## Locating a prescribed elastic constant C12 within crystals that contain copper

Among 15 crystals that contain copper, one with an elastic constant C12 of 50.01 GPa, within 4.00 GPa, is wanted. Calculations with PET-OMat-S in UPET treat one candidate at a time. The table below lists the volume per atom of each candidate, as known from earlier calculations.

| candidate | structure | volume per atom (Å³) |
|---|---|---|
| TaGaCu4O8 | I-4m2 | 12.14 |
| Cu7Rh | P-6m2 | 13.40 |
| Co2NiCu | P3m1 | 11.05 |
| CrInCuRu | P4mm | 15.39 |
| Cu4Se3C4SN4 | R3m | 19.47 |
| CuBr | zinc blende | 23.18 |
| Al3CoNiCu | P3m1 | 12.26 |
| Cu2SbBr | R-3m | 19.87 |
| InCuSn2 | P-3m1 | 24.46 |
| InCu9Sn2 | P-6m2 | 15.52 |
| Cs2CuPbBr6 | Fm-3m | 34.74 |
| CuAgPdSn | R3m | 16.78 |
| Cr2Cu2C | P4/mmm | 11.71 |
| TiAl2Cu | R3m | 15.31 |
| TiTaCu2 | P4/mmm | 14.73 |

Among crystals that contain copper, a larger volume per atom has in earlier results mostly gone together with a lower elastic constant C12. The search draws on this tendency.

The search starts with Cu7Rh. The result is 137.64 GPa. The result exceeds the target. We therefore turn to InCuSn2, whose volume per atom of 24.46 Å³ is larger. Its value is 37.36 GPa. A linear estimate gives a volume per atom of about 23.06 Å³ for the target. Of the candidates left, CuBr lies closest, at 23.18 Å³. It gives 40.46 GPa. Since the value is too low, the next candidate should have a smaller volume per atom. For Cu2SbBr (19.87 Å³), the result is 49.90 GPa. This meets the target of 50.01 GPa within the tolerance. The crystal sought has been found after four runs.